The question here is at which pressure the lattice parameter c of ScGaN2 (P3m1) reaches 4.887 Å, within 0.020 Å. We answer it with PBEsol calculations in VASP. The set of settings that can be run is fixed to 0, 5, 10 and 15 GPa.

Our first setting is 0 GPa, which gives 5.235 Å. We know that pressure usually shortens the lattice parameters. With the current value too high, the workflow steps to 10 GPa and obtains 5.065 Å. We are getting closer but are not there yet, so we continue to 15 GPa and obtain 4.898 Å. The result falls within the tolerance, which completes the search.